The aim is a band gap of 3.39 eV for MgZnO2 (P3m1), within 0.01 eV, and the strain along [0001] under uniaxial stress needed for it is determined by calculation (HSE06@PBE, GPAW). Relaxation of the crystal structures was carried out earlier with PBE. The runs are limited to 0, +1.2, +2.4 and +3.6 %, and no other settings can be calculated.

A first run was made at +1.2 %, giving 3.43 eV. A second run at +2.4 % was needed, because the value was too high and one run alone gives no direction. It yielded 3.39 eV. As the target is reached within the tolerance, the search is stopped. Two runs were made in all.